The aim was to find which of 16 crystals that contain indium had a shear modulus of 75.55 GPa, within 3.00 GPa. The shear modulus was calculated for one candidate at a time with MACE-MPA-0 in MACE 0.3.16. Earlier calculations had already given the volume per atom for every candidate. These values are shown in the table.

| candidate | structure | volume per atom (Å³) |
|---|---|---|
| Mg2Al3InO8 | Cm | 10.747 |
| AlGaInP3 | Pm | 22.713 |
| AlInCu2O5 | P6_3/mmc | 11.618 |
| GaIn5As5P | Cm | 28.198 |
| Zn3Al2GaIn3O12 | Cm | 11.818 |
| YAlIn2N4 | I4/mmm | 12.494 |
| InAgSe2 | P3m1 | 29.288 |
| ScGaInSb3 | I4mm | 27.503 |
| ScInCu2O4 | P2/m | 13.774 |
| LaInPt | P-62m | 24.324 |
| Ga3InB4O12 | R32 | 9.757 |
| AlInSbN | R3m | 22.025 |
| In2SbP | R-3m | 24.951 |
| CsInS2 | I4/mcm | 32.077 |
| La2ScInO6 | P4/mmm | 14.021 |
| GaIn3Sb2P2 | Amm2 | 29.694 |

The search drew on earlier results for crystals that contain indium, in which a larger volume per atom mostly coincided with a lower shear modulus. The first calculation, for GaIn3Sb2P2, returned 21.21 GPa. Below target, so the search moved to a smaller volume per atom: YAlIn2N4 (12.494 Å³) gave 93.98 GPa. The result lay above the target. The next candidate, La2ScInO6, had a larger volume per atom (14.021 Å³) and gave 74.88 GPa. The match was found here, after three runs.